The aim here is to find the pressure at which Na2PdC2 (P-3m1) has a density of 3.47 g/cm³, to within 0.03 g/cm³. The runs were done with rSCAN in GPAW. Calculations are available only at the following settings: 0, 2.5, 5 and 10 GPa.

The search begins at 0 GPa, which gives 3.28 g/cm³. The value so far is too low. Since pressure raises the density, the next setting to try is 5 GPa, which gives 3.66 g/cm³. A straight-line estimate through the last two runs lands at about 2.5 GPa. Since 2.5 GPa is the nearest available setting, that was run next, giving 3.48 g/cm³. This is within the tolerance of the target, so the search stops here after three runs.

Each run discussed above appears in the table below, in the order it was performed.

| pressure (GPa) | density (g/cm³) |
|---|---|
| 0 | 3.28 |
| 5 | 3.66 |
| 2.5 | 3.48 |